Progress report: strain along a shortest lattice vector under uniaxial stress and the film height of SnPbCl4 (single layer)

The question for SnPbCl4 (single layer) is at which strain along a shortest lattice vector under uniaxial stress its film height reaches 2.939 Å, within 0.004 Å. I am answering it with PBEsol calculations in GPAW 26.7.0. For this question I am limited to the settings 0, +1, +2 and +4 %, and I cannot place runs between them.

At 0 % I get 3.018 Å. Since the first value, taken at one end of the available settings, was too high, the remaining candidates all lie on a single side. Next comes +2 %, and it gives 2.978 Å.

On a linear estimate through the last two runs, the target lies at about +4.0 %. I used +4 %, the nearest available, and obtained 2.936 Å. This is within the tolerance, so I stopped the search after three runs.